# Matching the electron affinity of NaNbCl6 (single layer) to a target by changing the biaxial strain in its plane

This section finds the biaxial strain in its plane that gives NaNbCl6 (single layer) an electron affinity of 4.658 eV. The tolerance is 0.004 eV. HSE06@PBE calculations in GPAW are used. All structures had first been relaxed using PBEsol. The choice of setting is limited to -3, -1.5, 0, +1.5 and +3 %.

A first calculation at -3 % yields 4.588 eV. The starting setting was at the edge of the range, and its value is too low. So the search can only move one way. Next is -1.5 %, with a result of 4.615 eV. From a straight line through the last two points, the target lies at about +0.9 %. The run at +1.5 % gives 4.656 eV. At +1.5 %, the result of 4.656 eV lies within tolerance of the target. The search ends here.